# Locating a prescribed formation energy within crystals that contain tellurium

Target: a formation energy of -0.1497 eV/atom, within 0.0200 eV/atom. Candidates: 9 crystals that contain tellurium. Method: PBE+D3(BJ) in the unnamed plane-wave code, one candidate per run.

For each candidate, the mean atomic mass is known in advance. The table lists it.

```
candidate	mean atomic mass (u)
YNbTe2Se2 (P-6m2)	99.2
SnTeICl (Cm)	102.2
ZrTe2 (Pa-3)	115.5
BiSb3Te3S3 (R3m)	105.3
CaAsTe3 (R-3)	99.6
Ga4TeSeS2 (P3m1)	68.7
Zn3In2Te6 (P3m1)	108.3
Bi2Sb4Te9 (C2/m)	136.9
Ti2W2Te3S5 (Cm)	83.9
```

For crystals that contain tellurium, earlier results link a higher mean atomic mass to a higher formation energy in most cases. Candidates are chosen with this in mind. For BiSb3Te3S3, the first candidate, the formation energy is -0.2219 eV/atom. Below target, so the next candidate is ZrTe2, with a higher mean atomic mass of 115.5 u. It gives -0.5917 eV/atom. Contrary to the rule of thumb, ZrTe2 lies further from the target. Factors other than the mean atomic mass play a part. The search goes on. Since the value is below the target, the search moves to a higher mean atomic mass. Bi2Sb4Te9, at 136.9 u, yields -0.1603 eV/atom. The search ends with this crystal.